This section determines which biaxial strain in the (100) plane brings the mean nearest-neighbour distance of ZrO2 (Pca2_1) to 2.0994 Å within 0.0020 Å, using PBE in VASP. Calculations are available only at 0, +1, +2 and +3 %.

The first run, at +3 %, gives 2.1098 Å. It is known that stretching a crystal usually moves its atoms apart. Given a result that is too high, the search continued with +2 %, which gave 2.0982 Å. The value falls within the tolerance, which ends the search after two runs. An interpolation between the calculated points puts exactly 2.0994 Å at about +2.10 %.